**How to pick, from crystals of space group R-3m that contain nitrogen, a crystal with a chosen density of states near the Fermi level**

The task is to pick, from 12 crystals of space group R-3m that contain nitrogen, the one whose density of states near the Fermi level is 0.48 states/eV per atom within 0.01 states/eV per atom. We work through the candidates one by one, using PBEsol in Quantum ESPRESSO.

From earlier calculations, we already know the volume per atom of each candidate. They are listed here.

```
candidate   volume per atom (Å³)
Zr2Nb2CN3                  11.34
NbMoN2                     10.17
ZrVN2                      10.09
Hf3V2N5                    10.25
ZrCoN2                      9.74
GaBiN2                     12.90
Zr2SeN                     15.68
Nb3VN4                     10.00
Zr2NO                      11.82
ZrNbN2                     11.11
Hf2Ti3N5                   10.17
Zr2HfTi2N5                 10.74
```

When we look at earlier results for crystals of space group R-3m that contain nitrogen, a larger volume per atom tends to go with a lower density of states near the Fermi level. That gives us a sensible way to choose.

First up is Zr2NO, for which we obtain 0.39 states/eV per atom.

The result is below the target. Following the rule of thumb, we move to a smaller volume per atom and choose Zr2HfTi2N5 (10.74 Å³), which gives 0.37 states/eV per atom.

With Zr2HfTi2N5, the search moved away from the target despite the rule of thumb. The volume per atom does not decide everything, and we continue. We are below the target, so we go to ZrCoN2, whose volume per atom of 9.74 Å³ is smaller. This gives 0.64 states/eV per atom.

A linear estimate from the last two results suggests a volume per atom of about 10.33 Å³. Among the crystals still left, Hf3V2N5 is nearest, at 10.25 Å³. Its result is 0.48 states/eV per atom.

This crystal matches the target closely enough, and the search is complete.